**Which of the crystals of space group P-4m2 has the wanted band gap**

The question is which of 13 crystals of space group P-4m2 has a band gap of 2.753 eV to within 0.080 eV. The band gap is obtained candidate by candidate from PBE+D3(BJ) calculations in GPAW. Before these calculations, the structures were relaxed with PBE, which is not the method used for the values themselves.

For each candidate, the mean atomic mass is known in advance, as the following table shows.

| candidate | mean atomic mass (u) |
|---|---|
| Be2TeSe | 56.1 |
| AlInAs2 | 72.9 |
| Zn2TeS | 72.6 |
| GaAlN2 | 31.2 |
| In2PN | 68.7 |
| GePb3 | 173.6 |
| Ba3Cd2Bi3 | 158.0 |
| Mg2CuAuSn2 | 91.1 |
| Zn4TeSeS2 | 66.5 |
| GaAlP2 | 39.7 |
| Ga2AsP | 61.3 |
| GaInAs2 | 83.6 |
| In2AsP | 83.9 |

Among crystals of space group P-4m2, a higher mean atomic mass has mostly gone together with a smaller band gap in earlier results. This trend, which we apply only within crystals of space group P-4m2, guides our choice.

1. The search starts with Zn4TeSeS2, for which the result is 0.993 eV.
2. Since the result is below the target, we turn to a crystal with a lower mean atomic mass, namely GaAlN2 (31.2 u). It gives 2.723 eV.

This is the crystal we were looking for, so the search ends here after two runs.